**A target formation energy among crystals of space group P3m1 that contain carbon**

The question is which of 11 crystals of space group P3m1 that contain carbon has a formation energy of -0.45 eV/atom to within 0.05 eV/atom. The formation energy is obtained candidate by candidate from PBEsol calculations in GPAW. We begin from the volumes per atom obtained in earlier calculations, shown for each candidate in the table that follows.

<table>
<tr><th>candidate</th><th>volume per atom (Å³)</th></tr>
<tr><td>NbGeC2</td><td>12.935</td></tr>
<tr><td>TiCr3Al2C2</td><td>11.439</td></tr>
<tr><td>ZrVWC3</td><td>10.490</td></tr>
<tr><td>Ti2SiCN2</td><td>9.049</td></tr>
<tr><td>RuWCN</td><td>9.979</td></tr>
<tr><td>Ge2SnPb5C4</td><td>21.202</td></tr>
<tr><td>Zr2HfCN2</td><td>11.957</td></tr>
<tr><td>Si7C</td><td>17.510</td></tr>
<tr><td>HfTi4NbC6</td><td>10.512</td></tr>
<tr><td>Ta3Nb3C4</td><td>13.042</td></tr>
<tr><td>Zr2Si3C5</td><td>12.583</td></tr>
</table>

Within crystals of space group P3m1 that contain carbon, those with a larger volume per atom have in earlier results mostly shown a higher formation energy, so the volume per atom serves as a guide when choosing among the candidates.

For the first candidate, TiCr3Al2C2, the calculation gives -0.35 eV/atom.

Since the result is above the target, we turn to a crystal with a smaller volume per atom, namely ZrVWC3 (10.490 Å³). It gives -0.42 eV/atom.

This crystal satisfies the target of -0.45 eV/atom, which ends the search.